## Finding a target mean nearest-neighbour distance among crystals of space group P3m1

Which of 11 crystals of space group P3m1 has a mean nearest-neighbour distance of 2.392 Å, within 0.030 Å? This is answered by calculating the mean nearest-neighbour distance of one candidate at a time, with r2SCAN in VASP.

The following table shows the mean atomic mass of all candidates, known in advance.

| candidate | mean atomic mass (u) |
|---|---|
| Hg2Pb4SeS5 | 122.4 |
| SiSnC2 | 42.7 |
| Al3In3Sb4As2 | 88.5 |
| MgHg2S3 | 86.9 |
| Al8Sb3P2N3 | 42.8 |
| GaIn3N4 | 58.8 |
| V3Re7 | 145.6 |
| MgCdAsCl | 61.8 |
| Zr2HfSiC4 | 54.6 |
| Ga4In2SbAs5 | 83.7 |
| InAg | 111.3 |

Among crystals of space group P3m1, earlier results suggest that a higher mean atomic mass mostly goes with a larger mean nearest-neighbour distance. The search uses this to choose the next candidate.

1. The first candidate is Al3In3Sb4As2, and its mean nearest-neighbour distance comes out as 2.620 Å.
2. Too high, so the next choice is MgCdAsCl, whose mean atomic mass is lower (61.8 u). The result is 2.544 Å.
3. The last result is too high, so a crystal with a lower mean atomic mass is next: SiSnC2, whose mean atomic mass is 42.7 u. It gives 1.937 Å.
4. Drawing a straight line through the last two points gives a mean atomic mass of roughly 57.0 u for the target, and the nearest remaining candidate, GaIn3N4 (58.8 u), yields 2.077 Å.

This search did not find a matching crystal in four runs. Its results, read together with the search rule, place the wanted mean atomic mass between 58.8 u and 61.8 u. No untried candidate has a mean atomic mass within those bounds. The closest value obtained was 2.544 Å, for MgCdAsCl.